Selecting from elemental crystals by product of resistivity and mean free path

One candidate at a time, the product of resistivity and mean free path of 9 elemental crystals is calculated with rSCAN in VASP 6.6.1 until one lies within 0.1 ×10⁻¹⁶ Ω m² of 4.9 ×10⁻¹⁶ Ω m².

Listed below is the volume per atom of every candidate, as obtained in earlier calculations.

| candidate | structure | volume per atom (Å³) |
|---|---|---|
| Mo | bcc | 15.62 |
| Ir | fcc | 14.30 |
| Al | bcc | 16.24 |
| Al | fcc | 15.93 |
| Al | hcp | 16.05 |
| Au | fcc | 17.54 |
| Pt | fcc | 15.32 |
| Pd | fcc | 14.90 |
| Tc | fcc | 14.20 |

For elemental crystals, earlier results point to a link: a larger volume per atom usually comes with a larger product of resistivity and mean free path. The search uses this as a guide.

Starting with Pd, the calculation gives 4.4 ×10⁻¹⁶ Ω m². The value lies below the target, so the search turns to a larger volume per atom and takes Pt, at 15.32 Å³. This gives 3.6 ×10⁻¹⁶ Ω m². Moving away from the target, the result for Pt goes against the rule of thumb, and the volume per atom is evidently not all that counts. The search goes on. Since the result is below the target, the next candidate has a larger volume per atom. The choice is Al (hcp) (16.05 Å³), which gives 4.9 ×10⁻¹⁶ Ω m². With this result, the crystal sought has been found.